**Density of ZnCdH2F2 (Cmmm) versus pressure: search for a target value**

Runs with optB88-vdW in SIESTA 5.4.2 determine at which pressure the density of ZnCdH2F2 (Cmmm) comes to 5.76 g/cm³, within 0.05 g/cm³. The available settings are limited to 0, 5, 10 and 15 GPa.

Starting at 0 GPa, the result is 4.95 g/cm³. The value so far is too low. Since pressure raises the density, the next setting is 5 GPa, which gives 5.33 g/cm³.

By linear estimate from the last two runs, the target lies at about 10.7 GPa. The run at 10 GPa, the nearest setting available, gives 5.62 g/cm³. The direction was right, the step too short. A run further on, at 15 GPa, gives 5.87 g/cm³. The target of 5.76 g/cm³ lies between the results for 10 GPa and 15 GPa, which are neighbouring settings, yet neither result is within tolerance. The search ends without a match. The nearest result, 5.87 g/cm³, comes from 15 GPa. Linear interpolation places the target at about 12.8 GPa.